## Picking from crystals that contain indium a crystal with the right minimum optical phonon frequency

The question was which of 11 crystals that contain indium has a minimum optical phonon frequency of 103 cm⁻¹, to within 3 cm⁻¹. I calculated the minimum optical phonon frequency for one candidate at a time with PBEsol in GPAW 26.7.0. The candidates' bulk moduli, from calculations done earlier, are set out in this table:

```
candidate  structure  bulk modulus (GPa)
InCuSe2         P3m1                  61
AlInCu2O4       C2/m                 161
InAuTe2         P3m1                  49
K2GaInSe4      I-42m                  25
CsInSe2       I4/mcm                  21
AlInBi2        P-4m2                  40
AlInBiAs         R3m                  49
AlInO3           R3m                 198
In5Sb2As3       Imm2                  51
InCuSn2P4        I-4                  74
Al2InAsP2       P3m1                  75
```

For crystals that contain indium, previous results suggest that where the bulk modulus is higher, the minimum optical phonon frequency is mostly higher too. I let that guide the search.

1. First up was In5Sb2As3, at 35 cm⁻¹.
2. With the result too low, I turned to AlInCu2O4, which has a higher bulk modulus (161 GPa), and obtained 103 cm⁻¹.

This crystal fits the target, so no further candidates needed checking.